A target heat capacity at 300 K of 20.1 J/(K·mol of atoms) for ZnSe (zinc blende), within 0.2 J/(K·mol of atoms), is approached by varying the share of Se replaced by O, with each run computed using PBEsol in VASP. The search was confined to the discrete settings 0, 25, 50, 75 and 100 %.

An initial run at 50 % yields 22.6 J/(K·mol of atoms). As this value lies above the target and the direction of change is not yet known, a second run is performed at 0 %, giving 23.8 J/(K·mol of atoms). As the value moved away from the target, the search is turned around, and the next run at 100 % yields 20.1 J/(K·mol of atoms). This result is within the tolerance, so the search was concluded.

A complete list of the runs, in order of execution, is provided in the following table.

| share replaced (%) | isobaric heat capacity at 300 K (J/(K·mol of atoms)) |
|---|---|
| 50 | 22.6 |
| 0 | 23.8 |
| 100 | 20.1 |